The aim is a pressure of 1.7 GPa for SrTe (zinc blende), with a tolerance of 0.3 GPa. The required volume per atom is located by a series of PBE calculations in the unnamed plane-wave code. The settings considered here are restricted to 42.614, 45.338, 49.014, 51.678 and 52.179 Å³.

At 42.614 Å³, a value of 6.4 GPa is obtained. It is known that a smaller volume means a higher pressure. With the current value too high, the calculation was therefore repeated at 45.338 Å³, which yielded 3.9 GPa.

A linear estimate from the last two runs places the target near 47.74 Å³. The closest setting available is 49.014 Å³, and it yields 1.5 GPa. The result is therefore sufficiently close to the target of 1.7 GPa, and no further runs were needed.

The following table gathers every run reported here, in order of execution.

| volume per atom (Å³) | pressure (GPa) |
|---|---|
| 42.614 | 6.4 |
| 45.338 | 3.9 |
| 49.014 | 1.5 |